Sought: the biaxial strain in the (0001) plane that gives TaWSe2S2 (P3m1) a volume per atom of 19.51 Å³, within 0.06 Å³. All runs were made with r2SCAN+D3(BJ) in VASP. No settings other than -1.2, 0, +1.2 and +2.4 % were considered in the calculations.

First, a run at 0 % is performed, giving 19.95 Å³. The next run used −1.2 %, which gave 19.55 Å³. This setting was chosen on the side indicated by physics, since stretching a crystal usually gives it more volume and the preceding value was too high. This value lies within the tolerance, so the search was concluded after two runs.